**Locating a chosen lattice parameter a within crystals of space group R-3m that contain sulfur**

The aim of this search is a lattice parameter a of 3.89 Å within 0.02 Å among 9 crystals of space group R-3m that contain sulfur. The lattice parameter a of each candidate was calculated individually with r2SCAN+rVV10 in VASP.

The table below gives the known mean atomic mass for every candidate.

```
candidate    mean atomic mass (u)
Pb4Bi2Te2S5                127.87
Bi2Se2S                    121.59
ZrS2                        51.78
Sb2S3                       67.94
Bi2Te2S                    141.04
NaYS2                       44.00
Bi2S3                      102.83
As2S3                       49.20
TiS2                        37.33
```

In earlier results for crystals of space group R-3m that contain sulfur, the ones whose mean atomic mass is higher mostly have a lattice parameter a that is larger. This trend, which I apply only within crystals of space group R-3m that contain sulfur, guided the choice. For the first candidate, Pb4Bi2Te2S5, the calculation gives 4.23 Å. The value is above the target. Moving to a lower mean atomic mass, I calculated Sb2S3, whose mean atomic mass is 67.94 u, and found 3.89 Å. This crystal is therefore the one I was looking for.